We want to find the share of P replaced by Sb at which ZnSnP2 (I-42d) has a maximum zone-centre vibration frequency of 345 cm⁻¹, allowing 7 cm⁻¹ either way. Each run is a calculation with PET-OMAD-S in UPET 0.3.1. Runs are available at 0, 25, 50, 75 and 100 % and at no other settings.

We start at 100 % and get 203 cm⁻¹.

The value from the first run, made at the end of the range, is too low. The remaining settings all lie on one side, so 50 % comes next. It yields 328 cm⁻¹.

The last step went the right way but not far enough, so we go further, to 25 %. This gives 329 cm⁻¹.

Since the last step helped but fell short, the next run is at 0 %, further along. It gives 346 cm⁻¹.

This result is close enough to the target, so the search stops after four runs.